Target: a density of 5.707 g/cm³ (tolerance 0.010 g/cm³) for BaSrTi2O6 (Amm2), adjusted through the biaxial strain in the (001) plane. Method: PET-OMAD-S+D3(BJ), UPET 0.3.1. Within this data set, the setting takes the values 0, +1, +2 and +3 % only.

The first run, at 0 %, gives 5.797 g/cm³. It is known that stretching a crystal usually lowers its density. As the value so far is too high, the next run used +1 % and yielded 5.711 g/cm³. This is within the tolerance, and the search ends after two runs.